A crystal with the chosen minimum direct gap among crystals of space group Cm that contain nitrogen

Among 10 crystals of space group Cm that contain nitrogen, which one reaches a minimum direct gap of 2.26 eV, to within 0.09 eV? Candidates are calculated one by one with PBE0@PBE in GPAW. All structures had first been relaxed using r2SCAN.

The following table gives the known mean atomic mass for every candidate.

| candidate | mean atomic mass (u) |
|---|---|
| AlGaIn4N6 | 53.3 |
| CdGe2SnN4 | 54.1 |
| Ga3AlN4 | 36.5 |
| AlGa4InN6 | 42.1 |
| Y2AlBN4 | 34.0 |
| GaAlN2 | 31.2 |
| Al2GaInN4 | 36.8 |
| AlIn3B2N6 | 39.8 |
| ZnGe2SnN4 | 48.2 |
| B4PN3 | 14.5 |

The choice is guided by earlier results for crystals of space group Cm that contain nitrogen. In these, crystals with a higher mean atomic mass mostly have a smaller minimum direct gap.

The calculation for CdGe2SnN4, the first candidate, gives 2.15 eV.

Since the value is too low, a lower mean atomic mass is needed. AlGaIn4N6 has 53.3 u and gives 2.25 eV.

The search is complete after two runs, since this crystal is the one that was looked for.